This section identifies a crystal among 11 crystals of three elements whose band gap equals 0.96 eV within 0.20 eV. Each candidate is calculated in turn with BLYP in Quantum ESPRESSO. The geometries stem from an earlier relaxation at the PBEsol level. The table below lists the mean atomic mass, which we know in advance for all candidates.

| candidate | mean atomic mass (u) |
|---|---|
| ScInO3 (C2/m) | 41.6 |
| V2Pb3O8 (C2) | 65.5 |
| InCo2Sb (P2_1) | 88.6 |
| LaAlO3 (R-3c) | 42.8 |
| ZnSnO3 (R3c) | 46.4 |
| Rb2Ni3S4 (Fmmm) | 52.8 |
| MnGa2Ir (P4/mmm) | 96.7 |
| TaNbBi2 (Imm2) | 173.0 |
| FePbO3 (cubic perovskite) | 62.2 |
| Na4LiF5 (R-3m) | 19.4 |
| TlAuP2 (R3m) | 115.8 |

The choice of candidates follows a trend seen in earlier results for crystals of three elements. In these, a higher mean atomic mass usually comes with a smaller band gap. FePbO3 comes first, with a calculated band gap of 0.00 eV. The result lies below the target, which points to LaAlO3 with its lower mean atomic mass of 42.8 u. It yields 4.22 eV. A straight line through the last two results puts the target at a mean atomic mass of about 57.8 u. Of the remaining candidates, Rb2Ni3S4 comes closest (52.8 u) and gives 0.84 eV. This crystal is therefore the one we look for, and the search ends.